Which of 10 crystals that contain iron has a density of 6.2 g/cm³, within 0.2 g/cm³? The density is calculated for one candidate at a time, with PBEsol in VASP.

The mean atomic mass is already available for each candidate. It is shown in the table.

| candidate | structure | mean atomic mass (u) |
|---|---|---|
| Fe2Ni2Pt3Rh | Cmmm | 114.65 |
| GaFeCo2 | Cmmm | 60.86 |
| La3Fe4Ir4B6 | Fmm2 | 86.70 |
| Fe3Co3Pb2C2 | P-4m2 | 78.28 |
| MnFe2 | C2/m | 55.54 |
| CrFeSi2 | P2_1 | 41.00 |
| Fe4Ni3 | I4mm | 57.07 |
| Fe6PtGe | P4/mmm | 75.35 |
| Hf3Fe6Sn2C | P-3m1 | 93.33 |
| Fe2TeS3 | Pm | 55.91 |

Earlier results for crystals that contain iron suggest a rule. A higher mean atomic mass mostly comes with a higher density. Candidates were chosen with this in mind.

The first calculation, for Fe3Co3Pb2C2, gives 11.5 g/cm³. This lies above the target. A lower mean atomic mass is needed. CrFeSi2 has 41.00 u and gives 6.1 g/cm³. The crystal meets the condition. The search took two runs.